Control of the share of Se replaced by S to set the ionisation energy of As2Se3 (single layer)

For As2Se3 (single layer), the share of Se replaced by S required for an ionisation energy of 5.851 eV within 0.030 eV is located by successive revTPSS runs in VASP. Structural relaxation was performed with PBEsol before the property calculations. Calculations are available only at the following settings: 0, 33.3, 83.3 and 100 %.

An initial run at 0 % gives 5.253 eV. An extreme setting was tried first. Its result was too low, which leaves only the settings on one side of it. Of these, 83.3 % is run next and gives 5.678 eV. The step went the right way but fell short. A run further on, at 100 %, yields 5.835 eV. The target of 5.851 eV is thus reached within tolerance after three runs.